Task: find the biaxial strain in the (0001) plane at which the volume per atom of LaPd5 (P6/mmm) reaches 19.1 Å³, within 0.1 Å³. Calculations with r2SCAN in VASP answer this. The available settings are limited to -3, -1.5, 0, +1.5 and +3 %. No other values can be run.

At +1.5 %, the result is 18.8 Å³. Stretching a crystal usually gives it more volume. As the value is too low, +3 % is the next setting to try. It gives 19.1 Å³. The result lies within the tolerance, and no further runs are needed.